# Screening crystals of space group R3 for a target band gap

The task is to find, among 12 crystals of space group R3, one with a band gap of 2.982 eV, within 0.200 eV. Candidates are calculated one after another with PW91 in SIESTA. The crystal structures used here had been relaxed beforehand with PBE. The following table lists the candidates together with their known mean atomic mass.

\begin{tabular}{lr}
\hline
candidate & mean atomic mass (u) \\
\hline
NaLiNb2O6 & 31 \\
Sc2AlBiO6 & 42 \\
Li2HfWO6 & 47 \\
Sc2AlGaS6 & 38 \\
Li2TaNbO6 & 38 \\
Co3PtSi3Ge & 66 \\
MnFeP2O6 & 27 \\
LaSc2AlO6 & 35 \\
ScAlGaInS6 & 45 \\
Co3PdSi3Ge & 55 \\
ScAl2Ga2In3O12 & 39 \\
Co3NiSi3Ge & 49 \\
\hline
\end{tabular}

Among crystals of space group R3, a higher mean atomic mass has mostly gone with a smaller band gap in earlier results. This guides which candidate to try next. Starting with Li2TaNbO6, we obtain 4.045 eV. The value is too high. Li2HfWO6, whose mean atomic mass is higher at 47 u, comes next and gives 3.000 eV. The result is within the tolerance, so this is the crystal we were looking for.